**Matching a target mean nearest-neighbour distance within crystals that contain boron**

Target: a mean nearest-neighbour distance of 2.08 Å, within 0.02 Å. Candidates: 11 crystals that contain boron. I calculate them one by one with r2SCAN+rVV10, in VASP. Known mean atomic mass for all candidates:

```
candidate,mean atomic mass (u)
MgAgBO3 (P6_3/mmc),31.83
AlB5P2N4 (P3m1),16.58
B3AsN2 (P-6m2),22.56
BP (P-6m2),20.89
WB (Cmcm),97.33
HfRh3B (Pm-3m),99.61
InB2PN2 (I-4m2),32.57
AlB2N3 (Amm2),15.10
ScGa2BN4 (P3m1),31.41
AlBSb2 (Amm2),70.33
BN (WC type),12.41
```

Earlier results for crystals that contain boron show that those with a higher mean atomic mass mostly have a larger mean nearest-neighbour distance. I use this to choose candidates. Starting with AlB2N3: 1.51 Å. That is below the target. Next is WB, with a higher mean atomic mass of 97.33 u. Result: 2.09 Å. This is the crystal I was looking for.